The Young's modulus of crystals of space group Fm-3m that contain oxygen and the search for a target value

Among 13 crystals of space group Fm-3m that contain oxygen, we search for one with a Young's modulus of 146.37 GPa within 3.00 GPa, calculating each candidate separately with SevenNet-l3i5 in SevenNet 0.13.0.

Earlier calculations provide the formation energy of each candidate, as listed below.

```
candidate  formation energy (eV/atom)
SrHf2CdO6                     -2.8277
Ba2TiPbO6                     -2.3897
Ba2ZrPbO6                     -2.4742
Ba2HfPbO6                     -2.5440
Sc6In2O                       -0.9969
NaNb2BiO6                     -2.0041
Ba2ScSnO6                     -2.5394
SrHf2PbO6                     -2.9567
Ba2NbRuO6                     -2.3420
SrTa2PbO6                     -2.4673
Ba2ZrRuO6                     -2.4977
Ba2TaGaO6                     -2.7095
CaLaRu2O6                     -1.8106
```

The next candidate was chosen using a trend from earlier results for crystals of space group Fm-3m that contain oxygen: a higher formation energy mostly goes with a lower Young's modulus.

1. Starting with SrHf2PbO6, the calculated Young's modulus is 227.04 GPa.
2. Since the value is too high, the next candidate is CaLaRu2O6, with a higher formation energy of -1.8106 eV/atom. Its result is 126.49 GPa.
3. A linear estimate from the last two results points to a formation energy of about -2.0372 eV/atom. The closest remaining candidate is NaNb2BiO6, with -2.0041 eV/atom, which gives 145.97 GPa.

The result matches the target of 146.37 GPa within the tolerance, so this crystal is the one sought.